Problem: which of 15 films that contain chlorine has an electron affinity of 3.25 eV, within 0.10 eV? I calculate the electron affinity with PBEsol in Quantum ESPRESSO, one candidate at a time. Earlier calculations give the band gap of each candidate, as listed below.

```
candidate          crystal structure                    film  band gap (eV)
CuCl(11-20)                 wurtzite                   3.7 Å            1.7
Cu2AgCl3(100)                  I-4m2                   5.7 Å            1.1
K2PtCl6(110)                   Fm-3m                  13.7 Å            1.7
TlBiCl4(010)                    Cmmm                  15.2 Å            1.7
Rb2ICl(110)                   P4/mmm                  11.7 Å            3.6
ZnCl2(010)                    Pna2_1                   7.8 Å            3.7
CsSrCl3(110)                    Cmcm                   8.3 Å            4.8
RbCl(001)                  rock salt                  16.4 Å            4.8
Rb2K3Cl5(010)                   C2/m                   5.3 Å            4.3
BiSeCl(001)                     Pnma                  15.0 Å            1.6
Cu5I2Cl3(110)                      –   9 Å, I at the surface            0.8
InCl(001)                          –  9 Å, In at the surface            1.7
Na2MnCl4(010)                   Pbam                  11.7 Å            1.9
K5Br2Cl3(11-20)                 R-3m                   4.5 Å            4.4
LiAg2BrCl2(11-20)               P3m1                   5.8 Å            2.1
```

In earlier results for films that contain chlorine, the electron affinity is mostly smaller when the band gap is larger. This tells me which candidate to try.

My first choice is Cu2AgCl3(100), which gives 3.94 eV. Too high. I move to a larger band gap and choose CuCl(11-20) (1.7 eV), which gives 3.22 eV. That matches the target of 3.25 eV within the tolerance, so I stop here.